# Searching crystals that contain mercury for a given bulk modulus

Our target is a bulk modulus of 51.51 GPa, within 1.00 GPa, among 11 crystals that contain mercury. The bulk modulus is calculated one crystal at a time with Stillinger-Weber in LAMMPS 22 Jul 2025. For reference, these are the mean nearest-neighbour distances of the candidates from earlier calculations.

```
candidate,mean nearest-neighbour distance (Å)
CdHgS2 (P6_3mc),2.529
ZnHg5Te6 (P31m),2.734
Zn3HgTe2SeS (P3m1),2.513
Hg6Te2Se3S (P3m1),2.637
Zn2CdHgSe2S2 (P3m1),2.429
ZnHg3Te4 (Cm),2.720
Zn2HgTe3 (Imm2),2.668
Zn2HgS3 (P3m1),2.375
Zn2Hg2Te3Se (Pm),2.595
Zn2CdHgTe2Se2 (Pc),2.548
Cd3HgTe3Se (R3m),2.732
```

For crystals that contain mercury, earlier results suggest a simple rule: a larger mean nearest-neighbour distance mostly means a lower bulk modulus. We follow it here.

We begin with Zn2HgS3, which gives 85.07 GPa.

Above the target, so we choose Zn2HgTe3, whose mean nearest-neighbour distance of 2.668 Å is larger, and obtain 48.25 GPa.

Drawing a straight line through the two latest results, we expect the target near a mean nearest-neighbour distance of 2.642 Å. We take Hg6Te2Se3S (2.637 Å) and get 49.05 GPa.

By a linear estimate, the target should sit at a mean nearest-neighbour distance near 2.542 Å. So we try Zn2CdHgTe2Se2, whose mean nearest-neighbour distance of 2.548 Å is closest, and obtain 53.80 GPa.

A straight line through the last two results puts the target at a mean nearest-neighbour distance of about 2.591 Å. Of those left, Zn2Hg2Te3Se comes nearest (2.595 Å), and it gives 51.77 GPa.

That is within the tolerance, so the search is over.